## TiSi4C5 (R3m): setting the density by biaxial strain in the (0001) plane

Our goal here: a density of 3.50 g/cm³ for TiSi4C5 (R3m), within 0.01 g/cm³, by choosing the right biaxial strain in the (0001) plane. All runs are done with PBEsol in VASP 6.6.1. Runs can only be done at the following settings: -2, -1, 0, +1 and +2 %.

The first setting is 0 %, which gives 3.38 g/cm³.
We know that stretching a crystal usually lowers its density. With the current value too low, that points towards −2 %, and the run there gives 3.49 g/cm³.
The result lies within the tolerance, which completes the search.